Finding the pressure that gives Cs2IF (R-3m) a chosen lattice parameter a

The aim is to find the pressure for which Cs2IF (R-3m) has a lattice parameter a of 4.323 Å, with a tolerance of 0.030 Å. Each run is a calculation with PBE in VASP. Results can be looked up for the settings 0, 1.5, 3, 4.5 and 6 GPa, but not for any intermediate setting.

The search begins with a run at 0 GPa. The result is 4.813 Å. Given that the value is too high and that pressure usually shortens the lattice parameters, the appropriate next setting is 3 GPa. It yields 4.504 Å. A straight line through the last two runs reaches the target at about 4.8 GPa. The nearest setting available is 4.5 GPa, which gives 4.399 Å. From a linear estimate based on the last two runs, the target should lie at about 5.6 GPa. Running at 6 GPa, the closest available setting, gives 4.307 Å. With this result the target of 4.323 Å is met, and the search ends.